This search looks for the biaxial strain in the (001) plane that gives Si2GeC (P-4m2) a mean nearest-neighbour distance of 2.075 Å, with a tolerance of 0.002 Å. All runs use PET-OMat-S in UPET 0.3.1. Runs are available only at -2, -1, 0, +1 and +2 %.

A first calculation at 0 % yields 2.083 Å.

So far the value was too high. The next setting, -1 %, lies on the side indicated by the fact that stretching a crystal usually moves its atoms apart. Its result was 2.074 Å. This lies within the tolerance of the target, so the search ends.